Our aim is a density of 4.00 g/cm³ for B5As2P3 (R3m), within 0.01 g/cm³, by choosing the strain along [0001] under uniaxial stress. We find the right setting through PBEsol calculations done with Quantum ESPRESSO 7.5. Only the following settings can be computed: -3, -1.5, 0, +1.5 and +3 %.

At 0 %, the first calculation yields 3.98 g/cm³.

The result is too low. Physics helps with the next choice here: stretching a crystal usually lowers its density. Following this, we move to -1.5 %, which gives 4.03 g/cm³. Between -1.5 % and 0 % there is no further setting to try, and the target of 4.00 g/cm³ sits between their results without either one being close enough. We therefore report 0 %, whose result of 3.98 g/cm³ is the closer one. If the value changed linearly between the two, the target would be reached at about -0.6 %.